We look for a crystal with a density of 3.93 g/cm³, within 0.30 g/cm³, among 12 crystals of space group Cmmm. Each candidate is calculated separately with PET-OMAD-S, using UPET. Each candidate's mean atomic mass, which is already available, is given in the table below.

\begin{tabular}{lr}
\hline
candidate & mean atomic mass (u) \\
\hline
TaMo3C4 & 64.6 \\
ZrTa & 136.1 \\
ZrTiN & 51.0 \\
SnPb3Se4 & 132.0 \\
Mg2SnPbS4 & 62.8 \\
RuGeO4 & 39.6 \\
Ba3ZrTi2O9 & 49.5 \\
TaW & 182.4 \\
Ge3SnS4 & 58.1 \\
Cs2InAgBr3Cl3 & 83.5 \\
HfSiS4 & 55.8 \\
V2O5 & 26.0 \\
\hline
\end{tabular}

Previous work on crystals of space group Cmmm indicates that a higher mean atomic mass usually accompanies a higher density. This relation helps decide which candidate to try next. For ZrTa, the first candidate, the result is 11.70 g/cm³. The value is above the target. The next candidate therefore has a lower mean atomic mass: Ba3ZrTi2O9, at 49.5 u, gives 6.21 g/cm³. The result lies above the target, so the next choice is V2O5, with a lower mean atomic mass of 26.0 u. This gives 3.83 g/cm³. This is the crystal the search was looking for, so no further candidates need to be checked.